The aim here is to find the share of Se replaced by S at which TiCrSe3 (single layer) has a lattice parameter b of 6.00 Å to within 0.01 Å. We address this with PET-OMat-S in UPET 0.3.1. Runs are available at 0, 16.7, 66.7, 83.3 and 100 % and at no other settings.

Our first calculation was done at 16.7 %. It yields 6.21 Å. This is too high, and a single run does not tell us which way to go, so we made a second run at 83.3 %. It gives 6.00 Å. That result lies within the tolerance, and no further runs were needed. The search took two runs in total.